## Matching a wanted density across crystals of space group P-62m

Goal: a density of 3.4 g/cm³, within 0.4 g/cm³, among 13 crystals of space group P-62m. Candidates are calculated singly with PBE in VASP. Known values of the mean atomic mass for the candidates are listed here.

```
candidate  mean atomic mass (u)
HfF5                      45.58
Sr3Bi                    117.96
Ta2Si                    129.99
SiGe3                     61.49
W3N2                     115.91
Mg3Te2O                   57.35
GaBi2Sb3S                126.43
LaAl3N2                   41.31
TaN                       97.48
ZnBe2O3                   21.90
Si5Sn                     43.19
Mg2Ti3O3                  30.03
In                       114.82
```

For crystals of space group P-62m, earlier results link mean atomic mass and density: where the mean atomic mass is higher, the density is mostly higher. This trend guides the choice. Starting with GaBi2Sb3S, the density comes out as 7.7 g/cm³. The value exceeds the target. A crystal with a lower mean atomic mass is next, TaN with 97.48 u, and it gives 14.0 g/cm³. For TaN, the result lies further from the target than before. This shows that the mean atomic mass does not determine everything. Since the value is too high, the next candidate should have a lower mean atomic mass. That is ZnBe2O3, at 21.90 u, and it yields 2.5 g/cm³. Linear estimate for the mean atomic mass: about 27.81 u. The nearest remaining candidate, Mg2Ti3O3 at 30.03 u, gives 3.1 g/cm³. The match is within the tolerance, so the search over crystals is complete.